Which pressure brings the lattice parameter a of Hf2Nb3N5 (R-3m) to 3.074 Å, within 0.003 Å? PBEsol calculations in the unnamed code are made at several settings to find out. Runs are available only at 0, 5, 10 and 20 GPa.

The run at 10 GPa comes first and gives 3.104 Å. So far the value was too high. The next setting, 20 GPa, lies on the side indicated by the fact that pressure usually shortens the lattice parameters. Its result was 3.076 Å. This meets the target of 3.074 Å within the tolerance, and the search stops after two runs.